A crystal with a minimum direct gap of 2.674 eV within 0.200 eV is sought among 14 crystals that contain silicon. The calculations, performed one candidate at a time, employ PBE+D3(BJ) in VASP. The crystal structures entering these calculations had been optimized with PBE. The candidates and their known mean atomic mass are listed as follows.

| candidate | mean atomic mass (u) |
|---|---|
| Si3N4 (I-43d) | 20.0 |
| SiC (Imm2) | 20.0 |
| SiGeO4 (C222_1) | 27.5 |
| Si4GeC5 (Cm) | 24.5 |
| SiO2 (P6_222) | 20.0 |
| Si2GeO6 (C222) | 25.0 |
| SiO2 (C2) | 20.0 |
| SiO2 (P4_12_12) | 20.0 |
| SiGeO4 (P2_1/c) | 27.5 |
| Cs3La3Si2I4 (Cc) | 114.9 |
| SnSiO4 (Pmn2_1) | 35.1 |
| Si4SnC5 (P3m1) | 29.1 |
| Bi2SiO5 (Cmc2_1) | 65.8 |
| SnSiO4 (P-42_1m) | 35.1 |

Among crystals that contain silicon, previous calculations indicate that a higher mean atomic mass generally accompanies a smaller minimum direct gap, and the selection is made accordingly.

Calculation of the minimum direct gap of SiO2 (P4_12_12), the first candidate, gives 5.512 eV. This result is too high, so a crystal with a higher mean atomic mass is chosen next: Bi2SiO5, with a mean atomic mass of 65.8 u. It gives 2.702 eV. The target is reached by Bi2SiO5, which gives 2.702 eV, after two runs in total.